## Finding the biaxial strain in the (001) plane at which TiZn (CsCl type) reaches the wanted strain normal to the plane

I search for the biaxial strain in the (001) plane that gives TiZn (CsCl type) a strain normal to the plane of 1.4 %, within 0.3 %. The runs use PET-MAD-S 1.6 in UPET. Keep in mind that the setup allows -1.6, -0.8, +0.8 and +1.6 % and nothing else.

I start at +1.6 % and get -2.6 %.
So far the value comes out too low. I choose -0.8 % next because a crystal that is stretched in a plane usually gets thinner across it, and it gives 1.5 %.
That result is close enough to 1.4 %, and the search ends after two runs.
Interpolating between the runs, exactly 1.4 % would come at about -0.741 %.